## The strain along [100] under uniaxial stress at which ZrTi2Si2Ge (Cmmm) reaches the mean nearest-neighbour distance I was after

For ZrTi2Si2Ge (Cmmm), I searched for the strain along [100] under uniaxial stress that sets its mean nearest-neighbour distance to 2.622 Å, within 0.001 Å, using rev-vdW-DF2 in CP2K 2026.2. Only the following settings could be computed: -0.75, 0, +0.75 and +1.5 %.

The first calculation, at +1.5 %, comes out at 2.627 Å.

So far the value was too high. It is well established that stretching a crystal usually moves its atoms apart, so the next setting to try was +0.75 %, and it gave 2.622 Å. Since this is within the tolerance, there was no need for another run.